Finding the biaxial strain in the (001) plane that gives Al3GaIn2N6 (Cm) a target density

We look for the biaxial strain in the (001) plane at which Al3GaIn2N6 (Cm) has a density of 5.208 g/cm³, within 0.010 g/cm³, and run PET-OMat-S calculations in UPET to find it. A run is possible at -1.5, -0.75, 0, +0.75 and +1.5 %, and at no setting in between or beyond.

Starting at 0 %, the calculation gives 5.157 g/cm³.

So far the result is too low. Because stretching a crystal usually lowers its density, the next run uses -0.75 % and obtains 5.206 g/cm³.

This lies within the tolerance, so the search stops.